We look for the pressure that gives ZnF2 (rutile) a lattice parameter a of 4.513 Å, within 0.010 Å. Each run is a PBEsol calculation in GPAW. Runs were possible at a fixed set of settings only. These were 0, 4, 8 and 16 GPa.

A first calculation at 0 GPa gives 4.718 Å.

The search tries 4 GPa next and gets 4.653 Å. The reason for this choice is simple. The value was too high, and pressure usually shortens the lattice parameters.

Draw a straight line through the last two points. It reaches the target near 12.6 GPa. At 16 GPa, the nearest option, the result is 4.508 Å.

This is close enough to the target of 4.513 Å. The search stops after three runs.